To find the thickness of a film with (11-20) faces at which NbN (NiAs type) has a mean nearest-neighbour distance of 2.055 Å within 0.004 Å, runs at several settings are calculated with PET-OMat-S in UPET. Calculations are available only at 4.5, 6, 7.5 and 8.9 Å.

The search begins at 7.5 Å, which gives 2.129 Å. The value is too high, and a single run does not tell which direction to take, so a second run follows at 8.9 Å, giving 2.145 Å. Going the other way, the next run is at 6 Å, which gives 2.099 Å. Going further in the same direction, the next run is at 4.5 Å, which gives 2.055 Å. The target is reached within the tolerance, and the search finishes here.